The question here is which shear strain between [0001] and [11-20] gives Cd (hcp) a Drude plasma energy of 7.929 eV, within 0.020 eV, and we settled it with PBEsol calculations in SIESTA. Calculations are available only at 0, +1.5, +3 and +4.5 %, so the answer is limited to these settings.

At +3 %, the starting point, the result is 8.107 eV.

This is too high, and since one run does not show which way to go, we made a second run at +4.5 %, which gives 8.242 eV.

A linear estimate from the last two runs points to about +1.0 %. We used +1.5 %, as near to this as possible, and found 8.019 eV.

From a straight line through the two latest points, the target should lie at about +0.3 %. The closest setting, 0 %, gives 7.942 eV.

That is close enough to the target, 7.929 eV, and the search stops here after four runs.

Taken together, the runs described above are shown in the table below in the sequence in which they were done.

| strain (%) | Drude plasma energy (eV) |
|---|---|
| 3 | 8.107 |
| 4.5 | 8.242 |
| 1.5 | 8.019 |
| 0 | 7.942 |